Finding the biaxial strain in the (0001) plane that gives FePd (NiAs type) a chosen density

We want the density of FePd (NiAs type) to come to 10.03 g/cm³, give or take 0.02 g/cm³, by changing the biaxial strain in the (0001) plane. Each run is a calculation with MEAM in LAMMPS 22 Jul 2025. Only the following settings are available for runs: -2, -1, 0, +1 and +2 %.

We begin at 0 % and obtain 9.87 g/cm³. Here stretching a crystal usually lowers its density. With the value so far too low, that places the next run at −2 %, and the result there is 10.04 g/cm³. Since this is within the tolerance, the search is finished after two runs. For the exact value of 10.03 g/cm³, interpolation between the runs gives a setting of about −1.88 %.